## Screening crystals that contain magnesium by heat capacity at 300 K

We search among 9 crystals that contain magnesium for one with a heat capacity at 300 K of 24.8 J/(K·mol of atoms) within 0.2 J/(K·mol of atoms), computing one candidate after the other with PET-OMAD-S in UPET 0.3.1.

The table below lists the volume per atom for each candidate, taken from earlier calculations.

| candidate | structure | volume per atom (Å³) |
|---|---|---|
| MgHgS2 | R3m | 23.848 |
| MgO | rock salt | 9.384 |
| MgGeAs2 | I-42d | 24.640 |
| MgZnO2 | P-4m2 | 11.865 |
| MgZnO2 | P3m1 | 11.869 |
| Li2MgIn | Heusler | 18.294 |
| Mg3ZnO4 | Pm-3m | 9.469 |
| MgTl | CsCl type | 23.530 |
| MgCdSe2 | R-3m | 21.366 |

Earlier results for crystals that contain magnesium show that those with a larger volume per atom mostly have a higher heat capacity at 300 K. We use this to guide the choice. A first calculation for MgTl yields 25.5 J/(K·mol of atoms). That is too high, so we take a crystal with a smaller volume per atom: MgCdSe2, with 21.366 Å³. It gives 24.8 J/(K·mol of atoms). With this the target 24.8 J/(K·mol of atoms) is reached, and this crystal is our answer. The search uses two runs.